Crystals that contain tantalum screened by minimum direct gap

Our candidates are 9 crystals that contain tantalum. The goal is a minimum direct gap of 4.4 eV, within 0.1 eV. Each calculation uses PBEsol in Quantum ESPRESSO 7.5 and covers one crystal.

We already know the formation energy of each candidate from earlier calculations:

```
candidate,structure,formation energy (eV/atom)
TaSbN2O,Fmmm,-0.87
BaTa2Bi2O9,I4/mmm,-2.42
YTaO4,P2/c,-3.36
KLiTa2O6,C2,-2.69
TaNbAg2O6,R3,-1.96
NaLiTa2O6,P4/mmm,-2.66
Ta2Te2O9,Fdd2,-1.96
YScTa2O8,P2,-3.30
TaNbSe5,Pmm2,-0.38
```

Earlier results give us a rule of thumb for crystals that contain tantalum. When the formation energy is higher, the minimum direct gap is mostly smaller. This guides which candidate we try.

1. First up is TaNbSe5, with a minimum direct gap of 0.7 eV.
2. That is too low. So next we pick a crystal with a lower formation energy: KLiTa2O6, at -2.69 eV/atom. It gives 4.4 eV.

This is the crystal we were looking for.